Among 12 films that contain aluminium, the search looks for one whose band gap comes to 2.497 eV, give or take 0.100 eV, calculating candidates one by one with PBEsol in the unnamed code.

The table below gathers the mean nearest-neighbour distance of each candidate, taken from earlier calculations.

| candidate | crystal structure | film | mean nearest-neighbour distance (Å) |
|---|---|---|---|
| AlGa3P2N2(010) | Cm | 3.5 Å | 1.95 |
| Al2In3As2P3(11-20) | R3m | 8.2 Å | 2.44 |
| Al3Fe2(001) | I4/mmm | 7.1 Å | 2.41 |
| Al3CoNi2(10-10) | P-3m1 | 7.0 Å | 2.37 |
| GaAlP2(010) | Pmc2_1 | 6.7 Å | 2.31 |
| AlNiCu(110) | I4mm | 10.3 Å | 2.42 |
| LaYAl6(11-20) | P-6m2 | 16.1 Å | 2.83 |
| AlGaInP3(11-20) | P3m1 | 9.9 Å | 2.37 |
| AlInSbAs(11-20) | P3m1 | 8.6 Å | 2.54 |
| Al2Pt(311) | – | 7 Å, Al at the surface | 2.47 |
| AlGaAsP(010) | Cm | 11.8 Å | 2.37 |
| LiAlO2(001) | P4_12_12 | 14.1 Å | 1.78 |

Past results for films that contain aluminium suggest that a larger mean nearest-neighbour distance mostly comes with a smaller band gap. The search leans on that tendency when picking candidates.

1. To start with, AlGaAsP(010) is calculated and gives 0.958 eV.
2. Since the value is below the target, the search moves to a crystal with a smaller mean nearest-neighbour distance, namely AlGa3P2N2(010) (1.95 Å), which gives 2.450 eV.

With that, the target of 2.497 eV is met within the tolerance, and the search has found its crystal after two runs.